# Searching crystals that contain tantalum for a wanted density

The goal is to find, among 15 crystals that contain tantalum, one with a density of 5.25 g/cm³ to within 0.30 g/cm³. We compute the density candidate by candidate, using PET-MAD-S 1.6 in UPET. Here is the mean atomic mass of each candidate, which is already known:

```
candidate  structure  mean atomic mass (u)
Ti2TaSiC2     P6_3mc                  54.8
Hf2Ta3C5        R-3m                  96.0
TaC             P3m1                  96.5
TaWSi4          Cmmm                  79.5
TaNbP2          Imm2                  84.0
TaMo          P4/nmm                 138.4
TaGe          I4_1md                 126.8
TaWGe           P3m1                 145.8
TaWMoC2          R3m                  97.0
Ta2GeSn        P-6m2                 138.3
TaW2Mo3       P4/mmm                 139.4
TaNbAs2P2         Cm                  80.9
TiTaVWC2          Pm                  81.3
TaNbN2          Imm2                  75.5
Ta3VO10           Cm                  53.8
```

Earlier results for crystals that contain tantalum show that those with a higher mean atomic mass mostly have a higher density, so we use that to choose.

First up is TaNbN2, at 11.58 g/cm³.

That is too high, so a crystal with a lower mean atomic mass comes next: Ta3VO10, with a mean atomic mass of 53.8 u. It gives 5.28 g/cm³.

That matches 5.25 g/cm³, so the search ends here after two runs.